**Picking one of the crystals that contain tin by its band gap**

The task: among 12 crystals that contain tin, find one whose band gap is 2.019 eV, within 0.100 eV. We run r2SCAN in VASP for one crystal at a time.

For each candidate we already know the mean atomic mass. The table lists it.

```
candidate    structure  mean atomic mass (u)
Si3Sn              R3m                    51
InAuSn3             Cc                   134
LaTaSn2O6          R-3                    65
MgSnO2            Pmmn                    44
SnBi              R-3m                   164
HfGeSnC            R3m                    95
NaLaSn2O6        Fm-3m                    50
InAgSnO4        Pmc2_1                    58
Cs2SnBr3Cl3       R-3m                    81
Ge3Sn             Cmcm                    84
Sr3Ti2SnO9      P4/mmm                    41
SiGeSn2O8         Cmm2                    39
```

We can lean on earlier results for crystals that contain tin. In those, crystals with a higher mean atomic mass mostly had a smaller band gap. The choice follows this trend. We start with Ge3Sn. The result is 0.000 eV. That is too low. So next we pick a crystal with a lower mean atomic mass: SiGeSn2O8, at 39 u. It gives 2.278 eV. From the last two results, a straight line points to a mean atomic mass of roughly 44 u. We take MgSnO2, with 44 u, as the closest. It gives 2.031 eV. It meets the target within the tolerance. We have found our crystal.